The question here is at which biaxial strain in the (001) plane the density of states near the Fermi level of RuO2 (rutile) reaches 0.513 states/eV per atom, within 0.007 states/eV per atom. It is answered with PBEsol calculations in VASP. For this question the available runs cover -2.4, -1.2, 0, +1.2 and +2.4 % only.

A first calculation at 0 % returns 0.563 states/eV per atom.
This is too high, and since a single run does not show which way to go, a second one is made at +1.2 %, giving 0.611 states/eV per atom.
Taking a straight line through the previous two runs, the target falls at about -1.2 %, and the closest setting that can be used, -1.2 %, produces 0.535 states/eV per atom.
A linear estimate from the last two results puts the target near -1.9 %, so the next run is at -2.4 %, the closest setting available, and gives 0.517 states/eV per atom.
This meets the target of 0.513 states/eV per atom within the tolerance, and the search is complete.